Finding among crystals that contain tantalum a crystal with a given longitudinal speed of sound

Which of 13 crystals that contain tantalum has a longitudinal speed of sound of 2.81 km/s, within 0.10 km/s? The longitudinal speed of sound is calculated for one candidate at a time with PBE in CP2K 2026.2. Previous calculations have determined the volume per atom of each candidate. These values are collected in the table below.

| candidate | structure | volume per atom (Å³) |
|---|---|---|
| TaGaC2 | R3m | 13.64 |
| TaN | NiAs type | 10.77 |
| TaNbW2 | F-43m | 16.88 |
| TaRuSb | half-Heusler | 19.95 |
| TaTe4 | P4/mcc | 31.09 |
| TaMo | Cmmm | 16.83 |
| TiTaRu2 | Heusler | 15.33 |
| LuTaO4 | Cmmm | 12.97 |
| TaSi2 | P6_222 | 14.67 |
| TaNbN2 | Pmm2 | 10.88 |
| YTaSi2O8 | I-4m2 | 11.22 |
| TiTaC2 | P4/mmm | 10.67 |
| TaN | WC type | 10.83 |

Among crystals that contain tantalum, a larger volume per atom has mostly gone with a lower longitudinal speed of sound in earlier results. This trend guides the choice of candidates. The search begins with TaNbN2, which gives 7.39 km/s. The last result exceeds the target, so TaTe4 is calculated next, with a larger volume per atom of 31.09 Å³. It gives 2.78 km/s. This crystal is the one that was looked for, so the search ends here.